Finding a crystal with a chosen electron affinity among films with (001) faces

Among 14 films with (001) faces, one with an electron affinity of 3.58 eV is sought. The tolerance is 0.20 eV. Calculations run one by one with VASP and PBEsol.

Earlier calculations give the band gap of each candidate. The table lists these values.

| candidate | crystal structure | film | band gap (eV) |
|---|---|---|---|
| PbS(001) | rock salt | 15.0 Å | 0.65 |
| BaGeO3(001) | P2_12_12_1 | 12.8 Å | 3.49 |
| ZrSO(001) | P2_13 | 8.5 Å | 1.98 |
| ZnSnO3(001) | C2/m | 17.6 Å | 1.34 |
| Li2PtF6(001) | P4_2/mnm | 4.6 Å | 2.35 |
| SnO2(001) | Pbcn | 5.3 Å | 0.96 |
| Na3AlP2(001) | Ibam | 6.7 Å | 0.94 |
| AgO(001) | I4_1/a | 11.5 Å | 0.25 |
| PbI2(001) | rutile | 4.7 Å | 2.53 |
| TaCuS3(001) | Pnma | 11.7 Å | 0.35 |
| PdPtAs4(001) | P2_1/c | 6.0 Å | 0.26 |
| NaCl(001) | rock salt | 5.6 Å | 5.09 |
| ZrHfO4(001) | P2/c | 5.3 Å | 3.76 |
| CaTiO3(001) | Pnma | 5.3 Å | 3.05 |

The choice of candidate follows a rule for films with (001) faces. In earlier results, a larger band gap mostly came with a smaller electron affinity.

Candidate one is CaTiO3(001). The calculated value is 3.01 eV. The result falls short. Next comes Li2PtF6(001), with a smaller band gap of 2.35 eV. The calculation gives 4.36 eV. The linear estimate from the last two results is a band gap of roughly 2.75 eV. PbI2(001), with 2.53 eV, is the closest of those left, and its result is 3.59 eV. This result meets the target of 3.58 eV. The search ends with this crystal.